Which of the 9 crystals that contain lanthanum has a Debye temperature of 142.6 K, within 10.0 K? We calculate the Debye temperature of one candidate after another with PBE in VASP.

The table below gives the mean atomic mass of each candidate, which is already known.

```
candidate           mean atomic mass (u)
LaPd2Sn (P4/mmm)                   117.6
LaPd3 (Cu3Au type)                 114.5
LaHg (CsCl type)                   169.8
Cs2LaAgCl6 (Fm-3m)                  72.5
RbKLa2Te4 (C2/m)                   114.1
LaN (rock salt)                     76.5
LaLuAl2O6 (R3)                      46.4
LaSn3 (Cu3Au type)                 123.8
LaGaO3 (R-3c)                       51.3
```

To decide which candidate to try, we rely on earlier results for crystals that contain lanthanum, in which those with a higher mean atomic mass mostly have a lower Debye temperature. The search starts with LaPd2Sn, for which the result is 169.1 K. The result is too high, so we pick LaSn3, which has a higher mean atomic mass of 123.8 u. Its calculation gives 211.3 K. The result for LaSn3 does not follow the expected trend and lies further from the target. So the mean atomic mass is not all that counts, and the search goes on. Since the result is above the target, we turn to a crystal with a higher mean atomic mass, namely LaHg (169.8 u). It gives 140.6 K. We have therefore found the crystal in question and can stop here.